# Tuning the transverse strain of Al2O3 (R3m) through the strain along [11-20] under uniaxial stress

The aim of this part of the work was to locate the strain along [11-20] under uniaxial stress for which the transverse strain of Al2O3 (R3m) equals -0.53 % within a tolerance of 0.05 %. The calculations were carried out with PET-MAD-S 1.6 in UPET 0.3.1. Since runs are possible only at -1.5, -0.75, +0.75 and +1.5 %, the answer is restricted to these values.

We began at -1.5 %, where the calculation yields 0.49 %.

It is known that a crystal that is stretched in one direction usually shrinks across it. As the current result was too high, this pointed to -0.75 % as the next setting, and the run there gave 0.24 %.

From a linear estimate through the previous two runs, the target should lie at about +1.56 %. The closest setting that can be used is +1.5 %, and it gives -0.50 %.

This is close enough to the target of -0.53 % to fall within the tolerance, which ended the search.

A complete record of the runs discussed above is given in the table that follows, in the order of their execution.

<table>
<tr><th>strain (%)</th><th>transverse strain (%)</th></tr>
<tr><td>-1.5</td><td>0.49</td></tr>
<tr><td>-0.75</td><td>0.24</td></tr>
<tr><td>1.5</td><td>-0.50</td></tr>
</table>